## The strain along [001] under uniaxial stress at which TaNi3 (Pmmn) reaches a set mean nearest-neighbour distance

The target is a mean nearest-neighbour distance of 2.453 Å for TaNi3 (Pmmn), with a tolerance of 0.002 Å. The setting varied is the strain along [001] under uniaxial stress. Each run uses EAM in LAMMPS 22 Jul 2025. Calculations are available only at -3.6, -2.4, -1.2 and 0 %.

Run 1 is at 0 % and gives 2.477 Å. A result that is too high calls for a change of setting. The change is chosen because stretching a crystal usually moves its atoms apart. −1.2 % is taken next. It yields 2.465 Å. By a straight line through the last two results, the target lies at about −2.4 %. Of the available settings, −2.4 % is nearest. It yields 2.452 Å. This is within the tolerance. The search ends here.